## Tuning the mean nearest-neighbour distance of SnPbO2 (single layer) by biaxial strain in its plane

At which biaxial strain in its plane does the mean nearest-neighbour distance of SnPbO2 (single layer) come to 2.2315 Å, within 0.0009 Å? We answer this with calculations using PBE in GPAW. Runs are possible only at 0, +0.8, +1.6 and +3.2 %, and the search therefore stays within this set.

The first run, at 0 %, gives 2.2202 Å. The current value is too low. Since stretching a crystal usually moves its atoms apart, the search moves to +1.6 %, which gives 2.2309 Å. The value falls within the tolerance. We stop the search.